## Finding the pressure that gives MoS2 (P6_3/mmc) a target band gap

The question is which pressure gives MoS2 (P6_3/mmc) a band gap of 0.561 eV, within 0.010 eV. Runs at several settings with PBE+D3(BJ) in GPAW answer it. For reference, the available settings are 0, 1.5, 3 and 4.5 GPa, and no others.

Starting at 0 GPa, the calculation gives 0.757 eV.

A value above the target at the outermost setting leaves settings on one side only. The next, 1.5 GPa, yields 0.648 eV.

A linear estimate based on the two most recent runs points to about 2.7 GPa. Running at the nearest setting, 3 GPa, gives 0.560 eV.

The value is now close enough to 0.561 eV, and the search ends after three runs.